This example shows how to search 14 crystals that contain silicon for a band gap of 5.449 eV, to within 0.200 eV, by calculating the band gap of one candidate at a time with LDA in ABINIT 10.8.3. A separate method, PBE, was used to relax the crystal structures before these calculations were run. For every candidate we already know the mean atomic mass, as shown in the following table.

| candidate | structure | mean atomic mass (u) |
|---|---|---|
| SiGe7 | P-43m | 67.1 |
| Si6GeSn5 | P3m1 | 69.6 |
| TiSiSN2 | Cm | 27.2 |
| ZrHfTiSiO8 | I-4m2 | 39.5 |
| SiGeO4 | Fmmm | 27.5 |
| Ti3Pt3SiGe2 | C222_1 | 100.2 |
| NbWMoSi6 | I4mm | 60.1 |
| Si5Ge3 | Cmm2 | 44.8 |
| TiCoNiSi6 | I4mm | 37.1 |
| SiO2 | Ima2 | 20.0 |
| Hf2TiSiO8 | I-4m2 | 46.7 |
| HfSi2SnO8 | I-4m2 | 40.1 |
| HfSiO4 | P-4m2 | 45.1 |
| TiSiO4 | F-43m | 23.3 |

For crystals that contain silicon, earlier results suggest that the band gap is mostly smaller where the mean atomic mass is higher. This is our guide in choosing the next candidate.

We start with SiGeO4, whose band gap comes out as 3.738 eV. We are below the target, so we go to TiSiO4, whose mean atomic mass is lower at 23.3 u. This gives 3.986 eV. Since the value is too low, we look for a lower mean atomic mass. SiO2 has 20.0 u, and its result is 5.564 eV. SiO2 meets the target with 5.564 eV.